Which of 12 crystals of space group P3m1 has a Young's modulus of 549.12 GPa, within 10.00 GPa? The Young's modulus is calculated with PBEsol in the unnamed code, one candidate at a time.

Values of volume per atom, known from earlier calculations, are as follows for each candidate.

| candidate | volume per atom (Å³) |
|---|---|
| Si7Sn5 | 25.61 |
| ZrCdN2 | 13.62 |
| Zr3TiRe8 | 16.79 |
| InNiAuSn | 19.21 |
| SiGe7 | 22.38 |
| NbW2CN2 | 10.36 |
| MgSnN2 | 14.04 |
| Mg4TeSe2S | 26.82 |
| AlInP2 | 22.80 |
| Cd4SeS3 | 25.52 |
| Mg2ZnCdO4 | 12.85 |
| Ta2Nb2CN | 13.52 |

For crystals of space group P3m1, earlier results suggest that a larger volume per atom usually comes with a lower Young's modulus, so the choice follows that trend.

The calculation for Mg2ZnCdO4, the first candidate, gives a Young's modulus of 94.10 GPa. The last value is too low. Choosing a smaller volume per atom leads to NbW2CN2, with a volume per atom of 10.36 Å³, which gives 555.53 GPa. Since this value is within the tolerance of the target, the crystal is the one sought, found after two runs.